Which of these 13 crystals that contain tungsten has a formation energy of -0.51 eV/atom, within 0.10 eV/atom? We find out by calculating one candidate after another with PBEsol in VASP.

The mean atomic mass is known for all candidates. Here it is:

| candidate | mean atomic mass (u) |
|---|---|
| TiTaAlW (F-43m) | 109.9 |
| HfWO4 (P4/mmm) | 71.1 |
| Hf2NbWO8 (Immm) | 63.5 |
| PtRu2W (Amm2) | 145.3 |
| PtWSi (half-Heusler) | 135.7 |
| WSiGe (Cmmm) | 94.9 |
| Ta2W2Si7Ge (Pm) | 83.2 |
| BaW2S6 (C2/m) | 77.5 |
| TiVWC2 (R3m) | 61.3 |
| Al4CuW (I4/mmm) | 59.2 |
| Pt3W2Ge (Cm) | 170.9 |
| V2WMoO10 (P-4) | 38.7 |
| WGe3Pb3O12 (R3) | 64.0 |

Earlier results for crystals that contain tungsten show that those with a higher mean atomic mass mostly have a higher formation energy. That guides the choice here.

Starting with Pt3W2Ge, we get a formation energy of -0.13 eV/atom.

The result is above the target, so we move to a lower mean atomic mass. PtWSi has 135.7 u and gives 0.27 eV/atom.

The result for PtWSi moved away from the target, against the rule of thumb. So the mean atomic mass is not all that counts. The search goes on. Since that is too high, we pick a crystal with a lower mean atomic mass, namely TiTaAlW at 109.9 u. It gives -0.13 eV/atom.

A straight line through the last two results puts the target at a mean atomic mass of about 85.4 u. Of the candidates left, Ta2W2Si7Ge comes nearest, at 83.2 u, and gives -0.43 eV/atom.

That settles it. This crystal is the one looked for.